I look for the share of W replaced by Nb at which the work function of W2Te3S (single layer) comes to 5.185 eV, within 0.006 eV, using r2SCAN+rVV10 in VASP. The crystal structures had been relaxed with r2SCAN before these calculations. Runs were possible only at 25, 50, 75 and 100 %, so the answer is limited to these settings.

The run at 50 % comes first and gives 5.170 eV. Too low so far. Since a single run does not fix the direction, I run at 75 % as well and get 5.185 eV. It meets the target of 5.185 eV within the tolerance, so I made no further runs.